Among 14 crystals of space group P4/nmm, we are looking for one with a maximum atomic spin moment of 0.8 μB, within 0.1 μB. We compute the maximum atomic spin moment for one crystal after another, using PBEsol in GPAW.

Here is the mean nearest-neighbour distance for each candidate, known from earlier calculations:

```
candidate	mean nearest-neighbour distance (Å)
YMnSi	2.567
Co2As	2.270
MnCdBi2	2.988
RbMnSb	3.006
CoAg	2.531
YFeAsO	2.260
FeCo	2.427
CsMnSb	3.026
CsMnP	2.652
KMnP	2.617
MnPbAsF	2.490
KMnSb	2.947
VMnAs	2.458
LaCoAsO	2.334
```

For crystals of space group P4/nmm, earlier results suggest that a larger mean nearest-neighbour distance mostly goes with a larger maximum atomic spin moment. That tells us which candidate to try. Starting with RbMnSb, the maximum atomic spin moment is 3.7 μB. Too high. LaCoAsO, whose mean nearest-neighbour distance is 2.334 Å, is smaller in mean nearest-neighbour distance and gives 0.5 μB. A straight line through the two latest results crosses the target at a mean nearest-neighbour distance of about 2.397 Å. So we pick FeCo, with 2.427 Å, and get 2.4 μB. One thing to write down before we move on: this search finished without a hit. The rule we searched by and the numbers so far both point to a mean nearest-neighbour distance between 2.334 Å and 2.427 Å, yet none of the candidates left untried has one in that range. Of everything we ran, LaCoAsO came closest, at 0.5 μB.